At which thickness of a film with (001) faces does the electron affinity of TiO2 (I4_1/amd) reach 4.554 eV, within 0.020 eV? This is determined by calculations with WC in SIESTA. The calculations used structures previously relaxed with PBEsol. No settings other than 4.8, 7.2, 9.6 and 12 Å can be run.

Starting at 4.8 Å, a value of 4.181 eV is found.

With the first value too low and the first setting already at the edge of the range, all remaining candidates lie on one side. The run at 9.6 Å followed, giving 4.626 eV.

Bracketed by 4.8 Å and 9.6 Å, the target is next sought at 7.2 Å: 4.542 eV.

The result lies within the tolerance of the target, so the search was ended after three runs.

All runs described above are listed below in the order in which they were carried out.

```
thickness (Å)  electron affinity (eV)
4.8                             4.181
9.6                             4.626
7.2                             4.542
```